We want to find the strain along [0001] under uniaxial stress at which Hf3CN2 (P-3m1) has a mean nearest-neighbour distance of 2.2619 Å, to within 0.0006 Å. The calculations use PET-OMat-S in UPET 0.3.1. Calculations can be done at -2, -1, 0, +1 and +2 % and at no other settings.

At +1 %, the first result is 2.2698 Å.

The current value is too high. From physics, stretching a crystal usually moves its atoms apart, so the search moves on to -1 %. The result is 2.2642 Å.

Going by a straight line through the two latest runs, the target sits at about -1.8 %. We run at -2 % and obtain 2.2617 Å.

That is within the tolerance, so the search ends here after three runs.